The question considered here is which of 11 crystals that contain carbon has a density of 6.236 g/cm³, within 0.200 g/cm³. The density is calculated for one candidate at a time with MACE-MPA-0 in MACE. The candidates, together with their known mean atomic mass, are as follows:

| candidate | structure | mean atomic mass (u) |
|---|---|---|
| Ti2CN | R-3m | 30.44 |
| ZrSi5SnC5 | Cm | 34.20 |
| Y3SbC | Pm-3m | 80.10 |
| MoSi4C5 | P3m1 | 26.83 |
| ZrHfC2 | Pmmn | 73.43 |
| Si2GeC3 | P6_3mc | 27.47 |
| MoC | WC type | 53.98 |
| TiNbC2 | P4/mmm | 41.20 |
| Cr2Mo2CN3 | P-3m1 | 43.74 |
| Si5Ge3C2 | Cm | 38.23 |
| Si5C | P3m1 | 25.41 |

Earlier results for crystals that contain carbon show that those with a higher mean atomic mass mostly have a higher density. This guides the choice of candidates.

The first calculation concerns Si2GeC3, and the result is 4.096 g/cm³. The value lies below the target. The search therefore turns to Cr2Mo2CN3, whose mean atomic mass of 43.74 u is higher, and obtains 7.797 g/cm³. A straight line through the preceding two results points to a mean atomic mass of about 36.88 u. The candidate nearest this value is Si5Ge3C2 (38.23 u), for which 3.908 g/cm³ is obtained. A straight line through the last two results places the target at a mean atomic mass of about 41.53 u. Of the remaining candidates, TiNbC2 comes nearest (41.20 u), and it gives 6.334 g/cm³. This crystal therefore meets the requirement, and the search ends.